PET-MAD-S 1.6 calculations in UPET 0.3.1 locate the biaxial strain in the (010) plane that gives Al2InN3 (Cc) a mean nearest-neighbour distance of 1.9303 Å, within 0.0010 Å. We can run calculations only at -1.5, -0.75, 0, +0.75 and +1.5 %.

The first run, at 0 %, gives 1.9260 Å. The current result is too low, and stretching a crystal usually moves its atoms apart. The search therefore tries +0.75 % next and obtains 1.9308 Å. This is close enough to 1.9303 Å to meet the tolerance, so no further runs follow. Interpolating the results gives about +0.672 % for exactly 1.9303 Å.